Calculations with MACE-MPA-0 in MACE are carried out at several values of the biaxial strain in the (001) plane until the in-plane stress of Sr2CrReO6 (Fm-3m) lies within 0.30 GPa of 1.32 GPa. Only the settings -1, -0.5, +0.5 and +1 % may be used for the runs.

At −1 %, the starting point, the result is −2.83 GPa.

It is known that more stretching needs more tensile stress. With the current value too low, the appropriate next setting is therefore +0.5 %, giving 1.26 GPa. The result meets the target within the tolerance, and the search stops here, after two runs.